## A search of crystals of two elements for a target estimated Vickers hardness

We wish to identify which of 8 crystals of two elements comes within 0.90 GPa of an estimated Vickers hardness of 4.51 GPa. Each candidate is calculated separately in VASP 6.6.1 with LDA. We start from earlier calculations, which provide the formation energy of each candidate. The following table summarizes them.

```
candidate  formation energy (eV/atom)
SiC                             −0.26
InP                             −0.21
GaN                             −0.81
SiSn                             0.16
GeSn                             0.04
InN                             −0.20
BN                              −1.58
AlN                             −1.74
```

Within crystals of two elements, earlier results show that the estimated Vickers hardness is mostly lower when the formation energy is higher. This observation guides the choice that follows.

Our starting candidate is InN, whose estimated Vickers hardness is found to be 8.36 GPa. This is too high, so we next choose a crystal with a higher formation energy: GeSn, whose formation energy is 0.04 eV/atom. It gives 5.07 GPa. This is the crystal we were looking for, and the search ends here after two runs.